For Sr2CrReO6 (Fm-3m), the biaxial strain in the (001) plane is varied until the volume per atom comes to 12.438 Å³ within 0.010 Å³, with each run calculated by MACE-MPA-0 in MACE. For now, the runs are limited to the settings -1, -0.5, 0, +0.5 and +1 %.

The search begins at +0.5 %, which gives 12.511 Å³. So far the result is too high. It is known that stretching a crystal usually gives it more volume. Following this, the search moves to -0.5 % and obtains 12.373 Å³. Following a linear estimate from the last two results, the target lies near -0.03 %, so the next run is at 0 %. It gives 12.440 Å³. Being within the tolerance, this result concludes the search.

Listed here, in the order they were made, are all the runs covered in this report.

```
strain (%)  volume per atom (Å³)
0.5                       12.511
-0.5                      12.373
0                         12.440
```